At which strain along [001] under uniaxial stress does the uniaxial stress of RbKNb2O6 (P4/mmm) come to -7.0 GPa, within 0.6 GPa? We answer this with PBEsol calculations in the unnamed code. The available settings are limited to -1.6, -0.8, +0.8 and +1.6 %.

The first run, at -0.8 %, gives -3.2 GPa. It is known that more stretching needs more tensile stress. With the value too high, the next setting is -1.6 %, and it gives -6.6 GPa. The target, -7.0 GPa, is met within tolerance. Search complete.